## Finding the biaxial strain in the (100) plane that gives Cu3BiS3 (P2_12_12_1) a chosen mean nearest-neighbour distance

At which biaxial strain in the (100) plane does the mean nearest-neighbour distance of Cu3BiS3 (P2_12_12_1) reach 2.3066 Å, to within 0.0009 Å? Calculations with PBE in VASP are used to find out. A run may be requested at -3.6, -2.4, -1.2 and 0 %, but not at any other setting.

Starting at 0 %, we obtain 2.3142 Å.

As things stand the result is too high. We know that stretching a crystal usually moves its atoms apart, and this points towards −2.4 %. That setting gives 2.3006 Å.

The last two points, joined by a straight line, reach the target at about −1.3 %. The closest available setting, −1.2 %, gives 2.3066 Å.

That is close enough to the target to count, and the search ends here.

Below, the runs just described are listed in the order in which they took place.

| strain (%) | mean nearest-neighbour distance (Å) |
|---|---|
| 0 | 2.3142 |
| −2.4 | 2.3006 |
| −1.2 | 2.3066 |